Calculations at the PBEsol level in VASP are used here to find at which pressure the density of CoBiO3 (P4mm) equals 10.07 g/cm³, within 0.05 g/cm³. Runs are possible only at the following settings: 0, 5, 10 and 15 GPa.

The search begins at 0 GPa, which gives 9.38 g/cm³. The value so far is too low. Because pressure raises the density, the next run uses 5 GPa, which gives 9.77 g/cm³. Following a linear estimate from the last two results, the target lies near 8.8 GPa, so the next run is at 10 GPa. It gives 10.07 g/cm³. The search is complete after three runs, since the value meets the tolerance.